In this exercise we ask at which biaxial strain in the (10-10) plane the strain normal to the plane of SiC (P3m1) reaches 0.6 %, within 0.1 %. We answer the question with PET-OMat-S calculations in UPET 0.3.1. You are limited to the settings -1.5, -0.75, +0.75 and +1.5 %, and no runs can be made at values in between.

As a starting point we take +0.75 %, and the result is −0.2 %.

Our current result is too low, and we know that a crystal that is stretched in a plane usually gets thinner across it. This tells us which side of the range to search, and the next run, with −1.5 %, gives 0.5 %. This result is within the tolerance, which completes the search.